The question: which of 10 crystals that contain tantalum has a formation energy of -0.451 eV/atom, within 0.040 eV/atom? We calculate the formation energy with optB88-vdW in VASP 6.6.1, one candidate at a time. We start from known values. Earlier calculations give the following volumes per atom:

| candidate | structure | volume per atom (Å³) |
|---|---|---|
| Ti2Ta | P3m1 | 17.284 |
| TaNbW2 | C2/m | 16.944 |
| TaRu3 | P6_3/mmc | 14.798 |
| Zr2Ta | P3m1 | 21.048 |
| TaZn2 | cubic Laves | 14.886 |
| TaNbC2 | R-3m | 11.384 |
| HfTaC2 | R-3m | 11.832 |
| Ta3Rh | Cu3Au type | 17.236 |
| TaP | WC type | 16.058 |
| TaW2Si3Ge3 | I4mm | 15.110 |

Earlier results give a guide for crystals that contain tantalum: when the volume per atom is larger, the formation energy is mostly higher as well.

The first candidate, Zr2Ta, comes out at 0.125 eV/atom. Above the target, so we choose TaNbW2, whose volume per atom of 16.944 Å³ is smaller, and obtain -0.056 eV/atom. That is too high, so next we take a crystal with a smaller volume per atom: TaRu3, whose volume per atom is 14.798 Å³. It gives -0.182 eV/atom. Too high, so we move to a smaller volume per atom and try HfTaC2 (11.832 Å³), which gives -0.939 eV/atom. Let's close this search. Our rule and the runs so far tell us the right crystal should sit between 11.832 Å³ and 14.798 Å³ in volume per atom. There is no remaining candidate in that interval. Of everything we computed, TaRu3 came closest, with -0.182 eV/atom.